Target: lattice parameter c of GeO2 (rutile) equal to 2.8391 Å ± 0.0010 Å, varying the pressure. Method: r2SCAN+D3(BJ)-ATM, run in the unnamed plane-wave code. Runs can be performed at 0, 5, 10 and 15 GPa, and at no other setting.

Starting at 0 GPa, the result is 2.8675 Å. Present result: too high. Relevant relation: pressure usually shortens the lattice parameters. Next setting: 5 GPa. Result at 5 GPa: 2.8580 Å.

The linear estimate based on the last two runs is 14.9 GPa. At 15 GPa, the nearest setting available, the result is 2.8390 Å. The deviation from 2.8391 Å is within the tolerance. The search is complete after three runs.

All runs described above are listed below in the order in which they were made.

```
pressure (GPa)   c (Å)
0               2.8675
5               2.8580
15              2.8390
```